**A wanted strain normal to the plane for Co3Ni3Pd2 (Pm) by adjusting the biaxial strain in the (001) plane**

The question is which biaxial strain in the (001) plane gives Co3Ni3Pd2 (Pm) a strain normal to the plane of -1.6 %, with a tolerance of 0.2 %. EAM calculations in LAMMPS 22 Jul 2025 settle it. Runs are restricted to -2, -1, +1 and +2 %, and the search is confined to these settings.

A first run at -2 % yields 1.6 %.

It is known that a crystal that is stretched in a plane usually gets thinner across it. Because the current value is too high, the next run used +1 % and obtained -0.8 %.

A linear estimate puts the target at roughly +2.0 %, so the next run is at +2 %, the closest setting. It gives -1.6 %.

Since the result is within the tolerance, the search ends.